Screening crystals of space group R-3m for a target volume per atom

We look for a crystal among 12 crystals of space group R-3m whose volume per atom is 10.705 Å³, to within 0.600 Å³. Each candidate is calculated in turn with PBEsol, using the unnamed code.

For all candidates, the mean atomic mass is known in advance. The values are as follows.

| candidate | mean atomic mass (u) |
|---|---|
| TiCrC2 | 31.0 |
| LiCoIrSi | 71.5 |
| Ta3Sb2 | 157.3 |
| Pt | 195.1 |
| Ta3Al4C6 | 55.6 |
| Zr2Hf2TiSe10 | 91.8 |
| CdPb6Se7 | 136.3 |
| Sr3P2O8 | 34.8 |
| Ti2AlN | 34.2 |
| Ag4Se3 | 95.5 |
| AuSn2 | 144.8 |
| Mg3Zn2O5 | 28.4 |

Earlier results for crystals of space group R-3m show that those with a higher mean atomic mass mostly have a larger volume per atom. This guides the choice of the next candidate. For Pt, the first crystal calculated, the result is 15.090 Å³. Since the value is too high, the next candidate is Ta3Sb2, with a lower mean atomic mass of 157.3 u. Its result is 20.738 Å³. For Ta3Sb2 the value moved the wrong way, which shows that the mean atomic mass is not the only factor. The search continues from here. Since the value is too high, the next candidate is Ta3Al4C6, with a lower mean atomic mass of 55.6 u. Its result is 11.098 Å³. This crystal is the one sought, and the search ends with three runs in total.